### Finding a crystal with a set change in volume per atom among point defects in crystals that contain lutetium

Here the question was which of 13 point defects in crystals that contain lutetium reaches a change in volume per atom of -1.4 %, to within 0.3 %. The candidates were done one after another with PBEsol in GPAW.

Earlier calculations give the distance to the site's neighbours for every candidate, listed here:

| candidate | crystal structure | defect | mean distance to neighbours (Å) |
|---|---|---|---|
| LuNiBi | half-Heusler | 12.5% Au | 2.85 |
| LuInAu2 | Heusler | Al-doped, cell of 32 atoms | 2.80 |
| Lu2MgS4 | spinel | Au-doped, cell of 28 atoms | 2.47 |
| LaLuO3 | Pnma | 8.33% Cl | 2.74 |
| LuGa3 | Cu3Au type | 25% Ta | 2.87 |
| Lu2InPd2 | P4/mbm | 25% Cu | 2.84 |
| LuSF | R-3m | 12.5% Zr | 2.60 |
| LuNi2B2C | I4/mmm | S-doped, cell of 30 atoms | 1.68 |
| Lu2O3 | P-3m1 | Pb-doped, −1.5% biaxial strain in the (0001) plane, cell of 30 atoms | 2.42 |
| Lu2AgIrBi2 | R3m | Pt-doped, cell of 24 atoms | 2.86 |
| LuBi | rock salt | 25% Hf | 3.03 |
| LuOs2 | P6_3/mmc | 25% Ta | 3.07 |
| LuBO3 | R-3c | 25% Zn | 1.82 |

For point defects in crystals that contain lutetium, earlier results suggest a trend: the distance to the site's neighbours and the change in volume per atom tend to move in opposite directions, so those with a larger distance to the site's neighbours mostly have a smaller change in volume per atom. This guides which one to pick.

1. I started with LuBO3 with 25% Zn, which gives 3.8 %.
2. That is too high, so the next candidate should have a larger distance to the site's neighbours: LuSF with 12.5% Zr, with a distance to the site's neighbours of 2.60 Å. It gives -1.6 %.

This crystal is the answer, since its result is within the tolerance of the target.